The aim is to find the strain along [1-100] under uniaxial stress at which Ga2TeSe (P-6m2) attains a mean nearest-neighbour distance of 2.5127 Å (tolerance 0.0002 Å). Calculations with PBE+D3(BJ) in VASP are used to answer this. The runs were restricted to -1.6, -0.8, 0, +0.8 and +1.6 %, and no other settings can be evaluated.

The first run, at 0 %, gives 2.5123 Å. At this stage the result is too low. It is known that stretching a crystal usually moves its atoms apart. The search therefore moves to +0.8 %, where the value is 2.5134 Å. The results for the adjacent settings 0 % and +0.8 % enclose the target of 2.5127 Å, yet both lie outside the tolerance. The search thus ends without a match. The better of the two is 0 %, at 2.5123 Å. Linear interpolation between the results indicates a crossing at about +0.29 %.